The aim is to find the thickness of a film with (110) faces that brings the mean nearest-neighbour distance of BN (zinc blende) to 1.487 Å, to within 0.002 Å. Calculations use PBE in GPAW 26.7.0. The available settings are 3.8, 6.4, 9 and 11.5 Å, and runs are limited to these.

A first run at 6.4 Å returns 1.512 Å. Too high so far. To find the right direction, a second run at 11.5 Å is made, giving 1.534 Å. Wrong direction. We switch to 3.8 Å on the other side and get 1.488 Å. The target of 1.487 Å is thus met within the tolerance after three runs.